Finding the pressure that gives BN (wurtzite) a desired basal-plane phonon-limited electron mobility at 300 K

At which pressure does the basal-plane phonon-limited electron mobility at 300 K of BN (wurtzite) come to 2547 cm²/(V s), within 30 cm²/(V s)? We settle this by calculations with PBEsol in Quantum ESPRESSO 7.5. For the mobility, the bands were fitted to HSE06 in VASP, and the electron–phonon couplings come from a GGA in Quantum ESPRESSO. Calculations are available only at the following settings: 0, 2.5, 5, 7.5 and 10 GPa.

The search opens with a run at 0 GPa, which gives 2274 cm²/(V s).

The opening run was placed at the edge of the range of settings. Its result fell short of the target, which leaves only the settings on one side to explore. Moving to 5 GPa gives 2566 cm²/(V s).

This is close enough to 2547 cm²/(V s) to end the search, which took two runs in total.